# Search over uniaxial strain along z for a specified pressure of Mo (bcc)

The question is at which uniaxial strain along z the pressure of Mo (bcc) reaches 6.4 GPa, within 0.6 GPa. Calculations with LDA in the unnamed code are used to answer it. Only the settings -3, -2.5, -2, -1.5, -1, -0.5, +0.5, +1, +1.5, +2, +2.5 and +3 % were available for the calculations.

At -3 %, the result was 9.6 GPa.

Since the value so far is too high and stretching a crystal lowers the pressure in it, the search continued with -2 %. This run gave 6.2 GPa.

This result falls within the accepted tolerance around the target of 6.4 GPa. No further setting was tested.